We sought the pressure at which the density of CuBiSeO (P4/nmm) reaches 9.464 g/cm³, within 0.040 g/cm³, using r2SCAN calculations in VASP. Runs are available at 0, 2.5, 5, 7.5 and 10 GPa and at no other settings.

We began at 2.5 GPa, which yields 9.041 g/cm³. The value obtained so far is too low. Since pressure raises the density, the next run was made at 5 GPa, which gives 9.263 g/cm³.

From the last two runs, a linear estimate puts the target at approximately 7.3 GPa. At 7.5 GPa, the closest available setting, the value is 9.466 g/cm³. This meets the target within the tolerance, and the search is therefore complete.